# Tuning the longitudinal speed of sound of AlAs (zinc blende) by strain along [001] under uniaxial stress

Using PBEsol in Quantum ESPRESSO, we search for the strain along [001] under uniaxial stress that gives AlAs (zinc blende) a longitudinal speed of sound of 5.793 km/s, within 0.005 km/s. Calculations were possible only at 0, +1.5, +3 and +4.5 %.

The search begins at 0 %, with a result of 5.819 km/s. With the first run at an extreme setting and its value too high, every remaining setting lies on one side of it. Of these, we take +3 % next, and it gives 5.757 km/s. Drawing a straight line through the last two results, we expect the target at about +1.3 %. The nearest setting we can use is +1.5 %. It gives 5.792 km/s. That is close enough to the target of 5.793 km/s, and the search stops after three runs.